**Locating the biaxial strain in the (010) plane at which MgZn2O3 (Cmc2_1) reached the desired mean nearest-neighbour distance**

In this section, the biaxial strain in the (010) plane was sought at which the mean nearest-neighbour distance of MgZn2O3 (Cmc2_1) reached 1.9575 Å to within 0.0008 Å. The runs were made with rigid-ion Morse in LAMMPS. Only the settings -2, -1, 0, +1 and +2 % were open to calculation.

The value obtained in the first run, at 0 %, was 1.9640 Å.

So far the result had been too high. It is known that stretching a crystal usually moves its atoms apart. The search therefore moved to -2 %, and this gave 1.9573 Å.

With this value inside the tolerance, the search was complete after two runs.

Interpolating between the runs, exactly 1.9575 Å would have been reached at about -1.94 %.